Adjusting strain along [001] under uniaxial stress to reach a target maximum zone-centre phonon frequency without LO shift for MgSe (rock salt)

Question: at which strain along [001] under uniaxial stress does the maximum zone-centre phonon frequency without LO shift of MgSe (rock salt) reach 198.08 cm⁻¹, within 1.00 cm⁻¹? Answered with PBEsol calculations in VASP 6.6.1. Only the settings 0, +1.2, +2.4 and +3.6 % are open for runs.

First run at 0 %: 190.48 cm⁻¹. The first run used a setting at one end of the available range, and its value came out too low. Only settings on one side remain, so the next run uses +1.2 %. It gives 196.14 cm⁻¹. Continuing in the same direction to +3.6 % gives 206.30 cm⁻¹. The target lies between the results at +1.2 % and +3.6 %, so the next run is at +2.4 %: 201.48 cm⁻¹. Result of the search: no suitable setting. The neighbouring settings +1.2 % and +2.4 % give results on either side of 198.08 cm⁻¹, both outside the tolerance. +1.2 % comes closest, with 196.14 cm⁻¹. On a straight line between the two results, 198.08 cm⁻¹ is reached at about +1.6 %.

Each run from the text above is listed below in the sequence in which it was done.

| strain (%) | max. phonon at Γ, no LO shift (cm⁻¹) |
|---|---|
| 0 | 190.48 |
| 1.2 | 196.14 |
| 3.6 | 206.30 |
| 2.4 | 201.48 |